Finding the biaxial strain in the (110) plane at which AlAgTe2 (I-42d) reached a chosen minimum direct gap

The task was to find the biaxial strain in the (110) plane that brought the minimum direct gap of AlAgTe2 (I-42d) to 1.738 eV, within 0.006 eV. Each run was an r2SCAN calculation done in the unnamed code. We restricted ourselves to -1.6, -0.8, 0, +0.8 and +1.6 %, because no calculations could be carried out at any other setting.

We started at 0 % and got 1.691 eV. We were below the target and did not yet know the direction, so we tested +0.8 %. The result was 1.655 eV. From the last two points, a straight line gave about −1.04 % for the target. The nearest available setting was −0.8 %. It gave 1.725 eV. That step was in the right direction but too short, so we continued to −1.6 %. It gave 1.757 eV. The results for −1.6 % and −0.8 % lay on either side of the target of 1.738 eV, but each was outside the tolerance. Because −1.6 % and −0.8 % were adjacent settings, the search stopped here. The nearest result came from −0.8 %, at 1.725 eV. Interpolating linearly, we found that the target would be met at about −1.12 %.